## Screening of crystals of four elements for a specified effective electron mass

Which of 15 crystals of four elements comes to an effective electron mass of 0.636 mₑ, within 0.020 mₑ, was determined through successive TPSS calculations in VASP 6.6.1, one candidate per run. The table below lists the candidates together with their band gap, taken from earlier calculations.

| candidate | band gap (eV) |
|---|---|
| Ca2HfPbO6 (P4/mmm) | 1.000 |
| MgHgTeSe (R3m) | 0.373 |
| BaCaSn2O6 (Amm2) | 1.145 |
| Mg3CdSe2S2 (Cm) | 2.384 |
| YScInN3 (P3m1) | 1.200 |
| ScTaPb2O6 (Fm-3m) | 2.595 |
| ScTaGe2O6 (Fm-3m) | 1.634 |
| LaLuAl2O6 (P4/mmm) | 3.237 |
| SrZnPF (P4/nmm) | 1.005 |
| Sr3Ti2SnO9 (P4/mmm) | 1.942 |
| Y4Hf3SnO14 (R-3m) | 3.614 |
| SiGe2SnO8 (Imm2) | 1.628 |
| Ba3HfTi2O9 (Amm2) | 2.488 |
| BaCaZr2O6 (Amm2) | 3.467 |
| Mg6AsP2Br3 (R32) | 0.899 |

The choice was guided by earlier results for crystals of four elements, in which a larger band gap usually accompanied a larger effective electron mass.

1. The first candidate is Mg6AsP2Br3, whose effective electron mass comes out as 0.242 mₑ.
2. Too low a value calls for a larger band gap, so Sr3Ti2SnO9, with 1.942 eV, follows and gives 0.636 mₑ.

Its result meets the target of 0.636 mₑ within the tolerance, which identifies it as the crystal sought.